**Finding the strain along [0001] under uniaxial stress that gives ZnPbSeS (P3m1) the wanted band gap**

My target is a band gap of 1.04 eV for ZnPbSeS (P3m1), with a tolerance of 0.02 eV. I vary the strain along [0001] under uniaxial stress and calculate each setting with HSE06@PBE in GPAW 26.7.0. All structures were relaxed beforehand with rev-vdW-DF2, and I kept them fixed for the calculations reported here. I have set up calculations at -3, -1.5, 0, +1.5 and +3 % only. Settings between these values are not possible.

My first calculation was at 0 %. The result is 0.80 eV. This is too low. One run does not tell me which direction to go, so I made a second run at −3 %, which gives 0.58 eV. On a linear estimate through the last two runs, the target lies at about +3.3 %. I used +3 %, the nearest available, and obtained 1.05 eV. The run at +3 % gives 1.05 eV, which meets the target. I needed three runs.